Target for CoNi4Si10 (R-3m): a volume per atom of 13.14 Å³, within 0.01 Å³. I vary the strain along [0001] under uniaxial stress and calculate each setting with PBE in VASP. The settings available to me are -1.5, -0.75, 0, +0.75 and +1.5 %, and no others.

First run at 0 %: 13.25 Å³. Stretching a crystal usually gives it more volume. With the current value too high, that points me to -0.75 %, and the run there gives 13.20 Å³. Drawing a straight line through the last two results, I expect the target near -1.65 %. I run the closest setting, -1.5 %, and get 13.15 Å³. That is inside the tolerance, and I need no further runs.

Table of all runs so far, in the order made:

| strain (%) | volume per atom (Å³) |
|---|---|
| 0 | 13.25 |
| -0.75 | 13.20 |
| -1.5 | 13.15 |